### Strain normal to the plane of BaTe (rock salt) as a function of biaxial strain in the (110) plane

PBEsol calculations in Quantum ESPRESSO 7.5 locate the biaxial strain in the (110) plane that gives BaTe (rock salt) a strain normal to the plane of -0.63 %, within 0.20 %. The available runs cover -2, -1, +1 and +2 % and no settings in between.

The search begins at -2 %, which gives 1.56 %.

The current result is too high, and a crystal that is stretched in a plane usually gets thinner across it. The search therefore tries -1 % next and obtains 0.77 %.

The linear estimate from the last two runs puts the target near +0.8 %. We run the closest setting, +1 %, and get -0.75 %.

This lies within the tolerance around the target of -0.63 %, so the search stops after three runs.